Tuning the mean nearest-neighbour distance of Ga2O3 (C2/m) by biaxial strain in the (001) plane

At which biaxial strain in the (001) plane does the mean nearest-neighbour distance of Ga2O3 (C2/m) come to 1.872 Å, within 0.001 Å? We answer this with PBEsol calculations in the unnamed code. Runs are available at -2, -1, 0, +1 and +2 % and at no other setting.

We start at 0 % and obtain 1.867 Å. The value so far is too low. Since stretching a crystal usually moves its atoms apart, the search moves to +2 %, which gives 1.876 Å.

Drawing a straight line through the last two results places the target near +1.1 %. We take +1 %, the nearest setting we can use, and obtain 1.872 Å. That meets the target of 1.872 Å within the tolerance, and the search stops after three runs.